At which biaxial strain in the (001) plane does the band gap of ZrHfO4 (P2_1) reach 5.82 eV, within 0.01 eV? Calculations with HSE06@PBE in GPAW answer this. Relaxation of the structures was done separately, with PBEsol. Calculations are available only at -1.2, 0, +1.2 and +2.4 %.

Starting at −1.2 %, the value is 6.12 eV. At the first setting, which lies at one end of those available, the value is too high. It follows that the next candidate is +1.2 %. This run gives 5.95 eV. Through the last two results, a straight line meets the target at about +3.0 %, so the next run is at +2.4 %. It gives 5.83 eV. At +2.4 %, with 5.83 eV, the target of 5.82 eV is met after three runs.